## Mercury-doped crystals: search by substitution energy

Among 9 mercury-doped crystals, one with a substitution energy of 6.73 eV (tolerance 0.20 eV) is wanted. Candidates are calculated singly with PBEsol in VASP 6.6.1. Previous calculations provide the distance to the site's neighbours of every candidate, as listed below.

```
candidate  crystal structure                                                                defect  mean distance to neighbours (Å)
Sc4AlN5                 R-3m                                            Hg-doped, cell of 40 atoms                            2.299
AlGaAsN                  R3m                                            Hg-doped, cell of 28 atoms                            2.509
Al2GaN3                   Cm                                            Hg-doped, cell of 36 atoms                            2.204
Cd2SeS                  P3m1  Hg-doped, −2.4% biaxial strain in the (0001) plane, cell of 36 atoms                            2.607
Al7Si                 P4/mmm                                            Hg-doped, cell of 64 atoms                            2.886
Al10WMo                 P312                                            Hg-doped, cell of 36 atoms                            2.823
KMgF3       cubic perovskite                                            Hg-doped, cell of 35 atoms                            2.844
Cu2ZnSnS4                I-4                                            Hg-doped, cell of 32 atoms                            2.523
AlCuGeSe4                I-4                                            Hg-doped, cell of 35 atoms                            2.627
```

Earlier results for mercury-doped crystals show that those with a larger distance to the site's neighbours mostly have a lower substitution energy. This guides the choice of the next candidate.

We start with Hg-doped KMgF3. Its substitution energy comes out as 4.76 eV. That is too low, so a crystal with a smaller distance to the site's neighbours comes next: Hg-doped AlCuGeSe4, with a distance to the site's neighbours of 2.627 Å. It gives 2.16 eV. This runs against the rule of thumb. The result for Hg-doped AlCuGeSe4 lies further from the target, so the distance to the site's neighbours does not tell the whole story. Since the value is too low, we choose Hg-doped Al2GaN3, whose distance to the site's neighbours is smaller at 2.204 Å. The result is 7.09 eV. Joining the last two results by a straight line gives a distance to the site's neighbours of about 2.235 Å. Hg-doped Sc4AlN5, with 2.299 Å, is nearest among those left and yields 6.75 eV. This is the crystal the search was looking for.